**RbKIBr (P4/mmm): setting the electron affinity with the thickness of a film with (110) faces**

We want to find the thickness of a film with (110) faces at which RbKIBr (P4/mmm) has an electron affinity of 1.288 eV, give or take 0.009 eV. To find it, we run r2SCAN calculations in GPAW 26.7.0. The available settings are limited to 3.5, 6.9, 10.4 and 13.8 Å.

Starting at 10.4 Å, the result is 1.239 eV. Since the value is too low and one run shows no direction, we add a run at 3.5 Å. It comes out at 1.120 eV. The last step went the wrong way, so we try 13.8 Å, on the other side. It gives 1.294 eV. The result is close enough to the target, so we are done after three runs.